The candidates are 12 films with (110) faces. The goal is an ionisation energy of 9.1 eV, within 0.1 eV. Each candidate is calculated separately with HSE06@PBE in GPAW. Before these calculations, the structures had been relaxed with PBEsol.

Each candidate has a band gap from earlier calculations. These values are collected in the following table.

| candidate | crystal structure | film | band gap (eV) |
|---|---|---|---|
| Zn2GeO4(110) | I-42d | 7.6 Å | 3.967 |
| AlGaO3(110) | C2/m | 11.6 Å | 3.723 |
| Si2N2O(110) | Cmc2_1 | 9.4 Å | 5.167 |
| ZnSnP2(110) | I-42d | 8.0 Å | 1.317 |
| CsCl(110) | CsCl type | 17.2 Å | 5.688 |
| MgO(110) | rock salt | 6.0 Å | 3.604 |
| Cs2SnCl6(110) | Fm-3m | 11.0 Å | 4.068 |
| TaGaO4(110) | I4_1/amd | 6.8 Å | 4.803 |
| MgTe(110) | – | 12 Å, Te at the surface | 1.241 |
| ZrSiO4(110) | – | 9 Å, O at the surface | 6.404 |
| ZrO2(110) | I4_1/amd | 8.5 Å | 5.614 |
| SiSn(110) | zinc blende | 10.6 Å, H-capped | 1.610 |

The choice of candidates is guided by earlier results for films with (110) faces. In these, the ionisation energy is mostly higher when the band gap is larger.

1. The first calculation is for TaGaO4(110). The ionisation energy is 8.8 eV.
2. The value falls short of the target. A crystal with a larger band gap is chosen next: Si2N2O(110), at 5.167 eV. It gives 7.7 eV.
3. The result for Si2N2O(110) moved away from the target, against the rule of thumb. So the band gap is not all that counts. The search continues. Since the value is too low, the next crystal needs a larger band gap. ZrSiO4(110) has a band gap of 6.404 eV. Its calculated value is 9.1 eV.

This is the crystal the search was looking for. It was found after three runs.